## Target surface energy in films with (100) faces that contain tin: candidate search

Among 12 films with (100) faces that contain tin, one with a surface energy of 0.73 J/m² ± 0.03 J/m² is sought. Each candidate is calculated in turn, using PET-OMAD-S in UPET 0.3.1.

For each candidate, the mean nearest-neighbour distance is already available from earlier calculations. Values are listed below.

\begin{tabular}{lrrr}
\hline
candidate & crystal structure & film & mean nearest-neighbour distance (Å) \\
\hline
CuAuSn4Bi4(100) & C2 & 13.2 Å & 2.77 \\
Cu2AuSn(100) & Ama2 & 8.7 Å & 2.61 \\
Sn2Pb3Te4Se(100) & I4mm & 6.7 Å & 2.89 \\
LaSn2(100) & Cmmm & 9.1 Å & 3.13 \\
Si2Ge2SnC(100) & I-4m2 & 5.5 Å & 2.21 \\
WGeSn(100) & C2/m & 4.3 Å & 2.73 \\
Tl2SnPbTe4(100) & C2/m & 14.8 Å & 3.07 \\
Cu2AgSn2(100) & C2/m & 7.7 Å & 2.70 \\
SnPb4Se5(100) & I4/mmm & 8.5 Å & 2.84 \\
GeSnO4(100) & Cmmm & 13.1 Å & 1.91 \\
Ag3Sn(100) & Pmmn & 7.2 Å & 2.90 \\
Al3Sn(100) & I4/mmm & 10.6 Å & 2.93 \\
\hline
\end{tabular}

Among films with (100) faces that contain tin, a larger mean nearest-neighbour distance mostly goes with a lower surface energy, according to earlier results. The search uses this.

The first candidate is SnPb4Se5(100), with a surface energy of 0.33 J/m².

That is too low. Next comes a crystal with a smaller mean nearest-neighbour distance: Si2Ge2SnC(100), at 2.21 Å. It gives 0.80 J/m².

A candidate with a larger mean nearest-neighbour distance should bring the value down. The next one is Cu2AuSn(100), whose mean nearest-neighbour distance is 2.61 Å, and it gives 0.98 J/m².

The result for Cu2AuSn(100) moved away from the target, against the rule of thumb. Mean nearest-neighbour distance is not all that counts. The search continues. A candidate with a larger mean nearest-neighbour distance should bring the value down. The next one is CuAuSn4Bi4(100), whose mean nearest-neighbour distance is 2.77 Å, and it gives 0.45 J/m².

The last two results, joined by a straight line, place the target near a mean nearest-neighbour distance of 2.69 Å. Cu2AgSn2(100), with 2.70 Å, is closest of those left. Result: 0.74 J/m².

With a target of 0.73 J/m², this crystal meets the criterion, and no further crystals are needed.